## Searching crystals of three elements for a chosen transverse speed of sound

Which of 15 crystals of three elements has a transverse speed of sound of 1.968 km/s, within 0.090 km/s? To find out, we calculate the transverse speed of sound with MACE-MPA-0 in MACE, one candidate at a time. Previous calculations provide a starting point: the volume per atom of each candidate, shown here.

\begin{tabular}{lrr}
\hline
candidate & structure & volume per atom (Å³) \\
\hline
CoRhRu & P3m1 & 13.193 \\
Ni2Si3Ge & Pn-3m & 14.118 \\
ZrTi3Si4 & Cmc2\_1 & 15.588 \\
HfTa2N3 & P-3m1 & 11.157 \\
FeCoNi6 & P4/mmm & 11.072 \\
Pt6SiGe2 & P-6 & 15.488 \\
VAlN2 & P-4m2 & 11.022 \\
TaAl3Rh2 & P4mm & 14.631 \\
ScInN2 & Pmn2\_1 & 15.421 \\
Zn4BeSe5 & I-4 & 22.373 \\
Na7InO4 & Cmmm & 18.185 \\
KNaH2 & P4/mmm & 18.702 \\
Hf3Nb2O10 & I4/mmm & 10.792 \\
Ti3InN4 & Pm-3m & 10.543 \\
CdPbS2 & P4/mmm & 24.058 \\
\hline
\end{tabular}

Past results for crystals of three elements point the way, since a larger volume per atom in these crystals has mostly come with a lower transverse speed of sound.

1. Our first calculation, for Hf3Nb2O10, gives 3.271 km/s.
2. That is too high, so the next pick has a larger volume per atom: ZrTi3Si4, at 15.588 Å³. It gives 4.334 km/s.
3. With ZrTi3Si4, the value moved away from the target rather than toward it. The volume per atom is a guide, not the whole answer, so we carry on. Since the value exceeds the target, the next candidate should have a larger volume per atom. This is CdPbS2, at 24.058 Å³, which yields 1.959 km/s.

That settles it: this crystal is the one we were after.